Screening crystals that contain tantalum for a target longitudinal speed of sound

In this section, 12 crystals that contain tantalum were searched for one with a longitudinal speed of sound of 5.0 km/s to within 0.1 km/s. The runs were made one after another with SevenNet-l3i5 in SevenNet. Previous calculations supplied the mean nearest-neighbour distance of all candidates, which are set out in the following table.

```
candidate   structure  mean nearest-neighbour distance (Å)
TaPb2BiS6        C2/m                                2.572
Ta2IrW        Heusler                                2.783
Ta5AlSiC3         R3m                                2.312
TiTaWC3          Imm2                                2.185
ScTaO4            P-1                                1.993
ScTaPb2O6        Amm2                                2.060
TaNbCrC3         I4mm                                2.124
TaNb3N4        P2_1/m                                2.145
Hf2TaC3         P-3m1                                2.281
Ba3Ti2TaO9     P4/mmm                                2.171
TaAl10W          P312                                2.769
TaGa6W           C2/m                                2.674
```

Among crystals that contain tantalum, a larger mean nearest-neighbour distance had mostly gone with a lower longitudinal speed of sound in earlier results. The choice of candidates followed this trend.

1. The first crystal calculated was Hf2TaC3. Its longitudinal speed of sound came out at 6.1 km/s.
2. The result exceeded the target, and a candidate with a larger mean nearest-neighbour distance was chosen, TaPb2BiS6 at 2.572 Å. This gave 3.3 km/s.
3. A straight line through the two most recent results met the target at a mean nearest-neighbour distance of about 2.395 Å. Since Ta5AlSiC3 came nearest with 2.312 Å, it was taken next and gave 5.0 km/s.

This crystal matched the target, and the search was complete after three runs.